The question is at which shear strain between [110] and [001] the mean nearest-neighbour distance of NiSi2 (fluorite) reaches 2.334 Å, to within 0.002 Å. Calculations with the unnamed plane-wave code at the PBEsol level are used to answer it. Calculations are, however, available only at 0, +2.25, +4.5 and +6.75 %, so the answer must be drawn from these settings alone.

At +6.75 %, the calculation yields 2.296 Å. At the extreme setting tried first, the value came out too low. This leaves only the settings on one side of it, and of these +4.5 % is the next to be tried, yielding 2.308 Å. Taking the last two results to lie on a straight line gives an estimate of about -0.4 %, and the run is made at the nearest available setting, 0 %. It gives 2.333 Å. The result lies within the tolerance, so no further runs are needed.